## Finding the strain along [001] under uniaxial stress that gives Hf4CuAg (C2/m) the wanted volume per atom

Problem: at which strain along [001] under uniaxial stress does the volume per atom of Hf4CuAg (C2/m) reach 18.91 Å³, to within 0.01 Å³? We answer this with PBEsol calculations in VASP 6.6.1. Keep in mind that calculations are available only at -3, -2, -1 and 0 %, so the answer has to be one of these settings.

At -2 %, the first calculation yields 18.85 Å³.

So far the result is too low. Recall that stretching a crystal usually gives it more volume. Following that, we try -1 % next and obtain 18.91 Å³.

That is within the tolerance, which ends the search after two runs.